The task is to find, among 11 crystals of the CsCl type that contain ruthenium, a crystal with a transverse speed of sound of 3.52 km/s, to within 0.04 km/s, calculating one candidate at a time with PET-OMat-S in UPET. We already know the mean atomic mass of all the candidates:

| candidate | mean atomic mass (u) |
|---|---|
| MnRu | 78.00 |
| ZrRu | 96.15 |
| RuGe | 86.85 |
| InRu | 107.94 |
| ScRu | 73.01 |
| RuSi | 64.58 |
| LuRu | 138.02 |
| FeRu | 78.46 |
| TiRu | 74.47 |
| HfRu | 139.78 |
| VRu | 76.01 |

Earlier results for crystals of the CsCl type that contain ruthenium show that a higher mean atomic mass mostly goes with a lower transverse speed of sound, and we use that to pick the next candidate.

First up is LuRu, which gives 1.89 km/s. Since that is too low, RuSi, with a lower mean atomic mass of 64.58 u, is next. Result: 3.73 km/s. Following a straight line through the last two results lands at a mean atomic mass near 72.96 u. ScRu, at 73.01 u, is the nearest remaining match, and it gives 2.46 km/s. Let me sum up where we are. The rule behind the search, together with the results in hand, narrows the mean atomic mass of the crystal we need to the range from 64.58 u to 73.01 u. None of the remaining untried candidates sits inside it, so the search stops here. The closest value we saw was 3.73 km/s, and it belongs to RuSi.